Which of 17 crystals of space group P4/mmm has an effective electron mass of 0.54 mₑ, to within 0.02 mₑ? To answer this, the effective electron mass is calculated for one candidate at a time, with PBE in VASP. The table below lists the band gap of each candidate, taken from earlier calculations.

| candidate | band gap (eV) |
|---|---|
| Ba3HfTi2O9 | 1.75 |
| CsRbSn2Cl6 | 1.01 |
| LiTlBr2 | 1.90 |
| CsKF2 | 4.97 |
| Rb2LiBiCl6 | 1.54 |
| CsTlIBr | 2.84 |
| Ba3Zr2SnO9 | 2.32 |
| Na6IClO2 | 1.98 |
| SrHfAl2O6 | 2.14 |
| Mg2TiSnO6 | 0.88 |
| Ba3ZrHf2O9 | 3.31 |
| Sr2Ti3PbO9 | 1.83 |
| CaZr2SnS6 | 0.48 |
| LiYHf2O6 | 3.05 |
| RbPbI2Br | 1.49 |
| LiInBr2 | 1.21 |
| Ca2ZrHfO6 | 3.43 |

Earlier results for crystals of space group P4/mmm show that those with a larger band gap mostly have a larger effective electron mass. This guides the choice of the next candidate.

Starting with CaZr2SnS6, we obtain an effective electron mass of 0.25 mₑ. That is too low, so the next candidate is a crystal with a larger band gap: Ba3Zr2SnO9, whose band gap is 2.32 eV. It gives 0.43 mₑ. The last two results, taken on a straight line, point to a band gap of about 3.44 eV. We therefore take Ca2ZrHfO6, whose band gap of 3.43 eV is nearest, and obtain 0.53 mₑ. This crystal is therefore the one we were looking for, and no further candidates need checking.